The task is to find, among 12 crystals of two elements, one with a density of 4.649 g/cm³ (within 0.400 g/cm³). Candidates are calculated one by one using MS2 in GPAW 26.7.0.

For guidance, here is the known mean atomic mass of each candidate.

| candidate | structure | mean atomic mass (u) |
|---|---|---|
| TaAs | WC type | 127.94 |
| ZnTe | rock salt | 96.49 |
| CdPd | CsCl type | 109.41 |
| SrP6 | Pm-3m | 39.07 |
| AlAs | rock salt | 50.95 |
| CuBr | zinc blende | 71.72 |
| ZrS | P4/nmm | 61.64 |
| CsCl | rock salt | 84.18 |
| Pt3Sn | Cu3Au type | 175.99 |
| GeO2 | P3_221 | 34.88 |
| ScAg | CsCl type | 76.41 |
| KI | rock salt | 83.00 |

In earlier results for crystals of two elements, the density was mostly higher where the mean atomic mass was higher. This helps decide which candidate to try.

We start with ScAg and get 6.416 g/cm³. Since the result is too high, we turn to ZrS, which has a lower mean atomic mass (61.64 u). It gives 5.755 g/cm³. The linear estimate is a mean atomic mass of about 36.93 u. GeO2, whose mean atomic mass is 34.88 u, comes nearest and gives 4.266 g/cm³. This is the one. No further candidates are needed.